## Finding a crystal with the right minimum optical phonon frequency among crystals that contain arsenic

Here there are 11 crystals that contain arsenic, and the goal is the one whose minimum optical phonon frequency comes to 79.01 cm⁻¹, within 6.00 cm⁻¹. Each candidate is calculated separately with PBEsol, using Quantum ESPRESSO 7.5. From earlier calculations we already know the bulk modulus of each candidate, which is listed here:

\begin{tabular}{lr}
\hline
candidate & bulk modulus (GPa) \\
\hline
TiAs (NiAs type) & 127.69 \\
Ga2In3As2P3 (Imm2) & 67.83 \\
Nb2SiAs (P6\_3/mmc) & 164.40 \\
ScAsO4 (I4\_1/amd) & 155.65 \\
MnPtAs (half-Heusler) & 141.42 \\
Ti2AsC (R-3m) & 173.15 \\
AlInAsP (Pmm2) & 70.01 \\
Al2GaBiAs2 (I-4m2) & 59.18 \\
ZrCoAs (half-Heusler) & 167.02 \\
Al3As2P (I-4m2) & 77.02 \\
NbRuAs (half-Heusler) & 200.94 \\
\hline
\end{tabular}

Among earlier results for crystals that contain arsenic, those with a higher bulk modulus mostly have a higher minimum optical phonon frequency, so that is what guides the choice here.

We start with Nb2SiAs, and its minimum optical phonon frequency comes out as 115.94 cm⁻¹. We're above the target, so we pick MnPtAs, whose bulk modulus of 141.42 GPa is lower. That gives 173.72 cm⁻¹. The result for MnPtAs moved away from the target, against the rule of thumb, so the bulk modulus isn't the whole story. Still, the search goes on. We're above the target, so we pick Ga2In3As2P3, whose bulk modulus of 67.83 GPa is lower. That gives 42.45 cm⁻¹. Following a straight line through the last two results lands at a bulk modulus near 88.33 GPa. Al3As2P, at 77.02 GPa, is the nearest remaining match, and it gives 88.33 cm⁻¹. Drawing a straight line through the last two points, the target should sit near a bulk modulus of 75.15 GPa. The closest remaining candidate is AlInAsP, at 70.01 GPa, which gives 76.41 cm⁻¹. So the search stops here, since this crystal is the one we were after, found after five runs.